The question for Ga4BiSb3 (Pmm2) is at which share of Ga replaced by Al its volume per atom reaches 30.201 Å³, within 0.030 Å³. We answer it with PET-MAD-S 1.6 calculations in UPET. Only the settings 0, 25, 50, 75 and 100 % are available for runs.

The first run, at 50 %, gives 29.949 Å³. That is too low, and one run does not tell us which way to go, so we made a second run at 0 %. It gives 29.700 Å³. The value moved the wrong way, so the next setting is 75 %, on the other side, with a result of 30.067 Å³.

Since the last step did not go far enough, the next setting is 100 %, further in the same direction, with a result of 30.205 Å³. This lies close enough to the target value of 30.201 Å³, so no further runs are needed. For exactly 30.201 Å³, interpolation between the runs gives a setting of about 99.3 %.